The aim is to find, among 10 crystals of space group P3m1 that contain selenium, one with a minimum direct gap of 1.6 eV ± 0.1 eV. Candidates are calculated one by one with r2SCAN in GPAW.

We already have the mean atomic mass for every candidate, as follows.

```
candidate    mean atomic mass (u)
ZnBeCdSe3                   70.62
Zn2Cd4Se3S3                 76.12
Cd4SeS3                     78.10
Cd5Hg3SeS7                  91.70
Cd4Se3S                     89.83
ZnCdHgSe3                  102.55
ZnSe                        72.18
MgCdHgSe3                   95.70
HgPbSeS                    129.71
SnPb5TeSe5                 139.76
```

Among crystals of space group P3m1 that contain selenium, earlier results link a higher mean atomic mass to a smaller minimum direct gap in most cases. We use this to choose. The search begins with Cd4Se3S. The calculated minimum direct gap is 1.1 eV. Too low. Next is ZnBeCdSe3, whose mean atomic mass is lower at 70.62 u. The result is 1.6 eV. This crystal is the one that was looked for.